Screening crystals of space group P2/m that contain tellurium for a target lattice parameter c

Calculations with PBEsol in the unnamed code are used to identify which of 11 crystals of space group P2/m that contain tellurium has a lattice parameter c of 7.761 Å, within 0.040 Å. The candidates are treated one at a time.

The table below lists the candidates together with their mean atomic masses, which are already known.

| candidate | mean atomic mass (u) |
|---|---|
| BeSnPb2Te4 | 131.6 |
| Pb4Te2SeS | 149.4 |
| Ge4Te2SeS | 82.1 |
| Li2YSbTe2Se2 | 79.7 |
| HgSnPb2Te4 | 155.5 |
| TiZnTe4 | 103.9 |
| Cd4Te2SeS | 102.0 |
| ZrTaTe2Se2 | 114.2 |
| ZrNbTe2Se2 | 99.5 |
| Sn4Te2SeS | 105.1 |
| ZnSnPb2Te4 | 138.6 |

Within crystals of space group P2/m that contain tellurium, earlier results show a larger lattice parameter c mostly accompanying a higher mean atomic mass, which guides the selection. The search begins with ZnSnPb2Te4, which gives 7.673 Å. As the value falls short of the target, the next candidate is chosen with a higher mean atomic mass. This is Pb4Te2SeS (149.4 u), which yields 7.620 Å. Against the rule of thumb, Pb4Te2SeS lies further from the target than the previous candidate. The mean atomic mass alone therefore does not determine the result, and the search proceeds. With the value too low, HgSnPb2Te4 is chosen next for its higher mean atomic mass of 155.5 u. Its result is 7.740 Å. The result matches the target of 7.761 Å, so this is the crystal that was looked for.